Which of 16 crystals of space group P3m1 that contain tin has a mean nearest-neighbour distance of 2.70 Å, to within 0.03 Å? I answer it with PBE in VASP, one candidate after another.

Here is the known mean atomic mass of every candidate.

| candidate | mean atomic mass (u) |
|---|---|
| AuSn2SbS5 | 80 |
| Nb3Ge2SnC2 | 71 |
| Ge2SnTeSe2 | 92 |
| NiAgPdSn | 98 |
| VSi4SnC4 | 33 |
| SrSnO3 | 51 |
| NiAuSnSb | 124 |
| Cu2AgSn | 88 |
| Ge7Sn2Pb3 | 114 |
| HfSnC2 | 80 |
| CuAgSnBi | 125 |
| HgSnPN | 91 |
| Si9Sn7 | 68 |
| Si3Ge2Sn2C3 | 50 |
| Si3Ge7Sn2 | 69 |
| NbGe2Sn | 89 |

I let earlier results for crystals of space group P3m1 that contain tin guide the choice. In those, the mean nearest-neighbour distance is mostly larger where the mean atomic mass is higher. First comes Si3Ge7Sn2. Its mean nearest-neighbour distance is 2.48 Å. The result falls short, so a crystal with a higher mean atomic mass comes next. For HgSnPN (91 u) I get 2.26 Å. HgSnPN goes the wrong way, contrary to the rule of thumb. The mean atomic mass alone does not decide the result. Since the result lies below the target, I pick NiAuSnSb, whose mean atomic mass is higher at 124 u. It gives 2.67 Å. It falls within the tolerance, so this crystal is the one, found after three runs.